**Finding a crystal with the right effective electron mass among crystals of three elements**

Here there are 11 crystals of three elements, and the goal is the one whose effective electron mass comes to 0.45 mₑ, within 0.02 mₑ. Each candidate is calculated separately with PBEsol, using VASP.

The earlier calculations give us the minimum direct gap of every candidate, as the table shows:

```
candidate  structure  minimum direct gap (eV)
SiGeO4          C2/c                     4.12
Mg3CdO4         Amm2                     1.71
Zr3HfS8           Pm                     1.01
Mg2TiO4        I-42d                     4.30
SrZn2P2        P-3m1                     0.89
Rb4HfSe4       P-43m                     2.53
Sr6HfO8        Fm-3m                     3.66
Zr2SnO6           C2                     3.84
ScInO3           R3c                     2.82
ZrHf3O8         P2/m                     3.73
Si2PbN4       P2_1/m                     0.98
```

What guides the choice is a trend in earlier results for crystals of three elements: where the minimum direct gap is larger, the effective electron mass is mostly larger too.

Beginning with ZrHf3O8, we get an effective electron mass of 0.88 mₑ. The result is too high, so a crystal with a smaller minimum direct gap comes next: Zr3HfS8, with a minimum direct gap of 1.01 eV. It gives 0.31 mₑ. Drawing a straight line through the last two points, the target should sit near a minimum direct gap of 1.68 eV. The closest remaining candidate is Mg3CdO4, at 1.71 eV, which gives 0.30 mₑ. For Mg3CdO4 the rule of thumb fails, and the result drifts away from the target. So the minimum direct gap isn't everything, and we carry on. Since that is too low, Rb4HfSe4, with a larger minimum direct gap of 2.53 eV, is next. Result: 0.37 mₑ. A straight line through the last two results puts the target at a minimum direct gap of about 3.47 eV. Among the candidates left, Sr6HfO8 comes nearest with 3.66 eV, and it gives 0.46 mₑ. That settles it: this crystal is the one we were looking for.